The question was which of 9 crystals that contain potassium had a shear modulus of 30.7 GPa, within 3.0 GPa. We calculated the shear modulus one candidate at a time, with PET-OMat-S in UPET.

Each candidate had a mean nearest-neighbour distance from previous calculations. These values are listed below.

\begin{tabular}{lr}
\hline
candidate & mean nearest-neighbour distance (Å) \\
\hline
K3GaP2 (C2/c) & 2.7434 \\
KMgAs (P4/nmm) & 2.9908 \\
KNaSn7 (P3m1) & 3.1935 \\
CsKTe3 (Cmc2\_1) & 3.1998 \\
K2ZrMoO6 (P4/mmm) & 2.1496 \\
KLaSn2Se6 (P4/mmm) & 2.8859 \\
K2NaAlAsP (Ima2) & 2.8325 \\
KLaSn2S6 (P4/mmm) & 2.7212 \\
K2TiWO6 (P4/mmm) & 2.1030 \\
\hline
\end{tabular}

Among crystals that contain potassium, a larger mean nearest-neighbour distance had mostly gone with a lower shear modulus in earlier results. We used this to choose.

1. KLaSn2Se6 was calculated first. The shear modulus was 7.6 GPa.
2. That was too low. So a crystal with a smaller mean nearest-neighbour distance came next: KLaSn2S6, with 2.7212 Å. It gave 20.2 GPa.
3. Too low. The next candidate needed a smaller mean nearest-neighbour distance. K2ZrMoO6 had 2.1496 Å and gave 92.4 GPa.

The target window for mean nearest-neighbour distance was set at 2.1496 Å to 2.7212 Å. It followed from the earlier results and the rule that guided the search. No candidate left untried had a mean nearest-neighbour distance inside it. The nearest value was KLaSn2S6's, 20.2 GPa. The search ended there.